Determination of the thickness of a film with (001) faces that sets the density of states near the Fermi level of TiSi2 (Cmcm)

To find the thickness of a film with (001) faces giving TiSi2 (Cmcm) a density of states near the Fermi level of 0.453 states/eV per atom (tolerance 0.002 states/eV per atom), a series of LDA calculations was run in GPAW. Only the settings 5.3, 7.1, 8.8 and 10.6 Å can be run.

Run 1 at 7.1 Å gives 0.450 states/eV per atom. The value lies below the target. To fix the direction, a further run at 8.8 Å is made. It gives 0.345 states/eV per atom. The result moved away from the target. A run on the opposite side, at 5.3 Å, yields 0.454 states/eV per atom. The result is within the tolerance, so no further runs are needed. Total: three runs.